Sought: the strain along [100] under uniaxial stress that gives La2LuYO6 (Pm) a band gap of 4.05 eV, within 0.01 eV. All runs were made with PBE in VASP. No settings other than -3, -1.5, 0, +1.5 and +3 % were considered in the calculations.

First, a run at 0 % is performed, giving 4.00 eV. This is too low, and the direction cannot be told from one run, so a second run is made at −1.5 %, giving 3.96 eV.

The last two runs, joined by a straight line, place the target at about +1.9 %. At +1.5 %, the nearest setting available, 4.05 eV is obtained. The deviation from the target is within the tolerance. The search was therefore closed.